The aim is to find, among 16 crystals of space group Cmmm, a crystal whose Young's modulus is 107 GPa to within 10 GPa. Each candidate is calculated in turn with PET-OMAD-S using UPET 0.3.1.

For each candidate, the mean nearest-neighbour distance is known from previous calculations and is shown below.

\begin{tabular}{lr}
\hline
candidate & mean nearest-neighbour distance (Å) \\
\hline
WMoO5 & 1.86 \\
Mg2Cd2SeS3 & 2.67 \\
Sc3InN4 & 2.23 \\
TaW3Si8 & 2.61 \\
Mg2SnPbS4 & 2.76 \\
BaSrAl8 & 2.81 \\
HfTiN & 2.12 \\
TaWO4 & 1.99 \\
RuWO4 & 1.96 \\
YScInN3 & 2.25 \\
TaVAl6 & 2.67 \\
Cs2InAgBr3Cl3 & 2.79 \\
Zr4C3O & 2.30 \\
Al4RuMo & 2.62 \\
Cd4TeSeS2 & 2.78 \\
MoSe2O9 & 1.81 \\
\hline
\end{tabular}

The choice of candidates is guided by earlier results for crystals of space group Cmmm, in which a larger mean nearest-neighbour distance has mostly gone together with a lower Young's modulus. The first candidate is HfTiN, and its Young's modulus comes out at 307 GPa. As the result lies above the target, the search continues with Mg2SnPbS4, where the mean nearest-neighbour distance is larger at 2.76 Å, and obtains 74 GPa. As the result lies below the target, the search continues with Mg2Cd2SeS3, where the mean nearest-neighbour distance is smaller at 2.67 Å, and obtains 102 GPa. Since this meets the target value 107 GPa, the search is finished.